To find the biaxial strain in the (0001) plane that gives InTe (P-6m2) a band gap of 1.30 eV (within 0.02 eV), I ran a series of PBE0 calculations in VASP 6.6.1. For the structures themselves, a relaxation with PBE+D3(BJ) was done first, and these calculations start from it. The set of settings is fixed at -1.5, -0.75, 0 and +0.75 %, and runs outside that set are not possible.

I started at 0 %, which gives 1.46 eV.

Since the result is too high and a single run cannot tell the direction, I checked -1.5 % as well. The result there is 1.72 eV.

Drawing a straight line through the last two points puts the target near +0.92 %. I used +0.75 %, the closest available setting, and got 1.30 eV.

This result is close enough to 1.30 eV, and the search ends after three runs.